The question considered here is which share of Te replaced by Se brings the lattice parameter a of BeTe (zinc blende) to 5.1215 Å, to within 0.0200 Å. It is answered by calculations in Quantum ESPRESSO with PBEsol. Runs were possible at 0, 25, 50, 75 and 100 % only, and the discussion below is confined to these settings.

The first calculation, at 0 %, gives 5.6071 Å. An extreme setting was chosen for the first run, and the result exceeds the target. Consequently the search is confined to one side of the range. The next run, at 50 %, returns 5.3737 Å. The value moved towards the target but did not reach it. A calculation further along, at 100 %, gives 5.1290 Å. As this value is within the tolerance of the target, the search is concluded, having required three runs in total.